The task was to identify which of 10 crystals of two elements has a mean nearest-neighbour distance of 1.9700 Å within 0.0300 Å. The mean nearest-neighbour distance was computed successively for individual candidates with PBEsol+D3 in SIESTA 5.4.2. The candidates and their previously known mean atomic mass are as follows.

```
candidate           mean atomic mass (u)
CaC2 (I4/mmm)                       21.4
InAs (zinc blende)                  94.9
InP (zinc blende)                   72.9
MgO (zinc blende)                   20.2
BaBr2 (Pnma)                        99.0
InN (zinc blende)                   64.4
RbF (rock salt)                     52.2
InSe (P6_3/mmc)                     96.9
ZnF2 (rutile)                       34.5
Li3Sb (Fm-3m)                       35.6
```

Earlier results establish a tendency within crystals of two elements: those with a higher mean atomic mass mostly have a larger mean nearest-neighbour distance. The candidates were chosen with this in mind.

For InAs, the first candidate, the calculation yields 2.6310 Å. Since the result is too high, RbF, whose mean atomic mass is lower at 52.2 u, was calculated next, giving 2.7813 Å. The result for RbF runs counter to the rule of thumb, and the mean atomic mass therefore cannot be the only consideration. With the value above the target, the search moved to MgO, a crystal with a lower mean atomic mass (20.2 u), which gives 1.9878 Å. With the tolerance met, this crystal is identified as the one sought.